**Finding a crystal with a chosen effective electron mass among crystals of space group I-4m2 that contain sulfur**

The task is to find, among 10 crystals of space group I-4m2 that contain sulfur, a crystal whose effective electron mass is 0.275 mₑ within 0.005 mₑ. The calculations use r2SCAN in VASP 6.6.1. They are done one candidate at a time.

Earlier calculations give the minimum direct gap of each candidate. The table lists these values.

```
candidate,minimum direct gap (eV)
Pb4TeSeS2,0.43
Zn3Se2S,2.07
Mg5Se2S3,3.58
Cd5TeSe2S2,0.92
Cd5Se2S3,1.25
Mg3Hg2S5,1.37
Mg5SeS4,3.73
Zn3SeS2,2.33
ZnCd2S3,1.76
Zn2CdS3,2.13
```

For crystals of space group I-4m2 that contain sulfur, minimum direct gap and effective electron mass tend to rise together. A larger minimum direct gap mostly means a larger effective electron mass. This trend steers the search.

We start with Mg5Se2S3. The result is 0.253 mₑ. We are below the target. We pick a crystal with a larger minimum direct gap. That is Mg5SeS4, with 3.73 eV, and it gives 0.273 mₑ. This is the crystal we were looking for. Its result matches the target, 0.275 mₑ.